This section asks one question. What biaxial strain in the (001) plane gives Cu2HgSnSe4 (I-4) a mean nearest-neighbour distance of 2.4436 Å, within 0.0004 Å? Runs with PBEsol+D3(BJ) in SIESTA settle it. We can compute results at -2, -1, 0 and +1 %, and at no other setting.

First, a run at +1 %. It gives 2.4519 Å. The value so far is too high. It is known that stretching a crystal usually moves its atoms apart. The next run therefore used -1 % and gave 2.4462 Å.

The last two runs define a straight line. It meets the target near -1.9 %. The nearest setting we can use is -2 %, which gives 2.4436 Å. This meets the target of 2.4436 Å within the tolerance. The search ends after three runs.